**Target elastic constant C11 among crystals that contain germanium**

The task is to find, among 11 crystals that contain germanium, a crystal with an elastic constant C11 of 203 GPa, within 9 GPa. Candidates are calculated one at a time with PET-OMat-S in UPET 0.3.1.

Values of volume per atom for all candidates are available from previous calculations:

| candidate | volume per atom (Å³) |
|---|---|
| GeSn2N4 (R3m) | 12.53 |
| CdGeTeS (R3m) | 25.30 |
| GeSn5N8 (R-3m) | 13.08 |
| TaNbGe (I4/mmm) | 17.57 |
| Ru3Ge2 (P-6m2) | 15.79 |
| ZrGeN2 (R-3m) | 13.22 |
| Pt6SiGe2 (P-6) | 15.58 |
| Cu4GeTe5 (R-3m) | 21.62 |
| MnNiAgGe (F-43m) | 14.52 |
| NiPdGe4 (R-3m) | 17.17 |
| LaMnCoGe2 (I-4m2) | 18.03 |

Earlier results for crystals that contain germanium show that a larger volume per atom mostly comes with a lower elastic constant C11. This trend guides the choice of candidates.

The search starts with GeSn5N8, which gives 318 GPa. Too high. Moving to a larger volume per atom, the next candidate is TaNbGe (17.57 Å³), with a result of 188 GPa. From a straight line through the last two results, the target corresponds to a volume per atom of about 17.05 Å³. The nearest candidate left is NiPdGe4, with 17.17 Å³. It gives 128 GPa. With NiPdGe4, the result moved away from the target instead of toward it. The volume per atom evidently does not account for everything, and the search continues. Since the value falls short of the target, a crystal with a smaller volume per atom is chosen next. This is ZrGeN2, at 13.22 Å³, which gives 279 GPa. Drawing a straight line through the two latest results gives a volume per atom of roughly 15.21 Å³. Among the candidates left, Pt6SiGe2 (15.58 Å³) is closest and gives 206 GPa. The search ends here, since this crystal meets the target within the tolerance.